Among 13 crystals of space group Aem2, a crystal with a formation energy of -0.9084 eV/atom ± 0.0300 eV/atom is sought. Candidates are calculated one by one with PBE in GPAW 26.7.0. Each candidate is listed with its mean atomic mass, which is already known.

| candidate | mean atomic mass (u) |
|---|---|
| GaCuSeS | 61.08 |
| ZnGa2S4 | 47.58 |
| ScAl2InN4 | 33.72 |
| MgZnCd2Te4 | 103.11 |
| AlGaAg2S4 | 55.09 |
| Mg2ZnHgTe3Se | 97.04 |
| AlGa | 48.35 |
| Li3PSeS3 | 28.37 |
| InCuO | 64.79 |
| MgCdHg2Te3S | 119.09 |
| In2CuAgSe4 | 89.62 |
| In2CdSe4 | 93.99 |
| GaAuGeTe4 | 121.39 |

For crystals of space group Aem2, earlier results indicate that the formation energy is mostly higher when the mean atomic mass is higher. This is used to select candidates. Run 1: In2CdSe4, formation energy -0.5764 eV/atom. The result is too high. AlGaAg2S4, with a lower mean atomic mass of 55.09 u, follows and gives -0.5803 eV/atom. This is too high, so a crystal with a lower mean atomic mass is next: Li3PSeS3, with a mean atomic mass of 28.37 u. It gives -0.8930 eV/atom. This meets the target within the tolerance, and the search among the crystals ends here.